# Finding the biaxial strain in the (0001) plane that gives BaTiTe3 (P6_3/mmc) the density we want

Here is how I looked for the biaxial strain in the (0001) plane that brings the density of BaTiTe3 (P6_3/mmc) to 5.90 g/cm³, within 0.02 g/cm³. All runs used PET-MAD-S 1.6 in UPET. Runs are possible at -2, -1, 0, +1 and +2 % and at no setting in between.

Starting at −2 %, the calculation gave 6.07 g/cm³. With the current value too high, and given that stretching a crystal usually lowers its density, the sensible next step was −1 %. It produced 5.98 g/cm³. A straight line through the last two runs reaches the target at about −0.1 %. The nearest setting available is 0 %, which gave 5.90 g/cm³. This lands close enough to the target of 5.90 g/cm³, and the search ended after three runs.

I have put every run mentioned above into the table below, listed in the order they were carried out.

```
strain (%)  density (g/cm³)
−2                     6.07
−1                     5.98
0                      5.90
```